Using PBE in Quantum ESPRESSO, we calculate the band gap of 9 films that contain scandium one at a time until one lies within 0.1 eV of 2.0 eV.

Known values of the mean nearest-neighbour distance from earlier calculations are given for all candidates in the table below.

```
candidate,crystal structure,film,mean nearest-neighbour distance (Å)
ScTlS2(11-20),P6_3/mmc,3.8 Å,2.62
ScAl3Pd2(111),–,"14 Å, Sc at the surface",2.58
Sc2Pb(10-10),P6_3/mmc,4.4 Å,3.03
Sc3Cu2Au4(001),–,"13 Å, Cu at the surface",2.79
ScTaGe4(110),F222,6.7 Å,2.59
Sc2TiSiO7(010),Cm,4.4 Å,1.78
Sc2Al5N7(11-20),–,"11 Å, Sc at the surface",1.92
ScGaO3(100),C2/m,6.3 Å,1.90
Lu2Sc2SeO5(001),–,"12 Å, Se at the surface",2.17
```

The search is guided by earlier results for films that contain scandium: where the mean nearest-neighbour distance is larger, the band gap is mostly smaller.

The first candidate is Sc2TiSiO7(010). Its band gap comes out as 3.1 eV. The value is too high. Sc2Al5N7(11-20), with a larger mean nearest-neighbour distance of 1.92 Å, comes next and gives 2.0 eV. The result for Sc2Al5N7(11-20) is 2.0 eV. This meets the target, and the search is complete.